Finding the pressure that gives Ga2InP3 (R3) the wanted minimum direct gap

At which pressure does the minimum direct gap of Ga2InP3 (R3) reach 0.862 eV, within 0.020 eV? I ran PBE calculations in VASP to find out. The runs are limited to the following settings: 0, 1.5, 3 and 4.5 GPa.

Starting point 0 GPa, result 0.802 eV. The value from the first run is too low, and that run used the end setting of the range. So the only settings worth trying are on the opposite side. With 3 GPa the result is 0.984 eV.

A linear estimate gives about 1.0 GPa. The closest available setting is 1.5 GPa, with 0.900 eV. No setting hits the target. 0 GPa and 1.5 GPa are neighbours and their results bracket 0.862 eV, yet both fall outside the tolerance. Best of the two is 1.5 GPa at 0.900 eV. Interpolating linearly, the target would be reached near 0.9 GPa.